I want to know at which strain along [010] under uniaxial stress the transverse strain of Si4Ge5Sn (Cm) comes to -0.154 %, within 0.030 %. To find out, I run PBEsol calculations in VASP 6.6.1. I can only run the calculation at the following settings: -1.5, -0.75, +0.75 and +1.5 %.

I start with a run at -0.75 % and obtain 0.150 %. My result is too high at this point. Since a crystal that is stretched in one direction usually shrinks across it, the next setting should be +0.75 %. It gives -0.162 %. That is close enough to the target of -0.154 %, and I stop after two runs. If I interpolate between the runs, the value of exactly -0.154 % lies at about +0.712 %.